Among 11 crystals of three elements, we look for an elastic constant C13 of 45.3 GPa, within 5.0 GPa, by computing one candidate at a time with PET-OMat-S in UPET.

The table below gives the volume per atom of every candidate from earlier calculations.

| candidate | structure | volume per atom (Å³) |
|---|---|---|
| LiVTe2 | R-3m | 23.6 |
| K5CuSe3 | P-62m | 36.4 |
| PdIr4Si | P-6m2 | 14.5 |
| CdPbP2 | I-42d | 27.9 |
| Ga5BP6 | P3m1 | 19.3 |
| Zr3Sn3N8 | R3 | 15.9 |
| CoCuPt | I4mm | 13.0 |
| Ni2PI | P-6m2 | 16.8 |
| Al4As3P | P3m1 | 22.8 |
| Ag4TeSe5 | I4/m | 22.4 |
| TiRuO3 | R3c | 10.4 |

The choice of candidates follows a trend seen in earlier results for crystals of three elements. In these, a larger volume per atom usually comes with a lower elastic constant C13. We start with CdPbP2 and obtain an elastic constant C13 of 39.5 GPa. Since the result is too low, the next candidate has a smaller volume per atom. LiVTe2 (23.6 Å³) gives 23.9 GPa. The rule of thumb fails for LiVTe2, whose result lies further from the target. The volume per atom alone thus does not determine the result, and we continue. A smaller volume per atom should raise the result, so we calculate Ag4TeSe5, with 22.4 Å³, and find 41.8 GPa. The value matches the target of 45.3 GPa within the tolerance, so this crystal ends the search after three runs.